# Setting the mean nearest-neighbour distance of ThAu2 (P6/mmm) through the choice of pressure

We look for the pressure that brings the mean nearest-neighbour distance of ThAu2 (P6/mmm) to 2.8767 Å, to within 0.0020 Å, with r2SCAN+SOC calculations run in the unnamed plane-wave code. Only 0, 1.5, 3, 4.5 and 6 GPa are available as settings for the runs.

Starting point: 0 GPa, giving 2.9075 Å. The value so far is too high. Since pressure usually brings the atoms closer together, the next setting is 3 GPa, which gives 2.8916 Å. The linear estimate from the last two runs is about 5.8 GPa, so the next run is at 6 GPa, the closest available setting: 2.8772 Å. That meets the target 2.8767 Å within the tolerance. Search complete after three runs.